## Locating a prescribed mean nearest-neighbour distance among crystals that contain tin

Among 12 crystals that contain tin, a crystal is sought whose mean nearest-neighbour distance lies within 0.04 Å of 2.91 Å. The mean nearest-neighbour distance is obtained candidate by candidate from PET-OMat-S calculations in UPET 0.3.1.

The mean atomic mass of each candidate is already known and is listed in the following table.

```
candidate	structure	mean atomic mass (u)
Sr3HfSn2S9	Cmmm	64
Hf5CuSn3	P6_3/mcm	146
GeSn2Pb	P-4m2	129
MgSnO2	Pmc2_1	44
Cu3Ag7Pd2Sn4	Pm	102
Mn2Sn	P6_3/mmc	76
RbLaSn2S6	P4/mmm	65
SnSO	P4/nmm	56
ScSn2	I4_1/amd	94
GeSn2Pb5	P3m1	168
CoCu2SnSe4	C2	78
Si3SnO8	Cmmm	28
```

Earlier results for crystals that contain tin show that those with a higher mean atomic mass mostly have a larger mean nearest-neighbour distance, and this guides the choice of candidates.

The search started from Hf5CuSn3, for which the calculated mean nearest-neighbour distance is 2.81 Å.

Since the value falls short of the target, the next candidate was chosen with a higher mean atomic mass. This is GeSn2Pb5, at 168 u, and the result was 2.89 Å.

This identifies the crystal sought, and no further candidates need to be examined.